**Target formation energy among crystals of space group P-3m1**

This search goes through 8 crystals of space group P-3m1 to find a formation energy of -1.215 eV/atom within 0.040 eV/atom. The calculations use optB88-vdW in CP2K, one candidate at a time. Previous calculations give the mean nearest-neighbour distance of all candidates. They are shown in the following table.

| candidate | mean nearest-neighbour distance (Å) |
|---|---|
| Ga2Ge2Te5 | 2.882 |
| PtSnTe4 | 2.910 |
| Sc2GaInSe6 | 2.667 |
| Ge3I4Br2 | 3.011 |
| CdGe2I6 | 3.071 |
| TaMoS4 | 2.451 |
| Y2GaInSe6 | 2.790 |
| Zr2MoN3 | 2.250 |

Earlier results for crystals of space group P-3m1 show that those with a larger mean nearest-neighbour distance mostly have a higher formation energy. This guides the choice among the candidates.

The first calculation, for Zr2MoN3, gives -1.417 eV/atom.

This result is too low, so the next candidate should have a larger mean nearest-neighbour distance. It is TaMoS4, with a mean nearest-neighbour distance of 2.451 Å, and gives -1.214 eV/atom.

The crystal therefore meets the target. No further candidates were examined.